The question addressed here is what strain along [0001] under uniaxial stress gives Sc2O3 (R-3c) a transverse strain of 0.303 %, within 0.060 %. It is answered by a sequence of CHGNet 0.3.0 calculations in the chgnet package. Calculations are available only at the following settings: -2, -1, +1 and +2 %.

Starting at +2 %, the value obtained is -0.605 %. So far the result is too low. It is known that a crystal that is stretched in one direction usually shrinks across it. The search therefore moves to -1 %, which yields 0.295 %. This lies within the tolerance around the target of 0.303 %, and the search ends after two runs.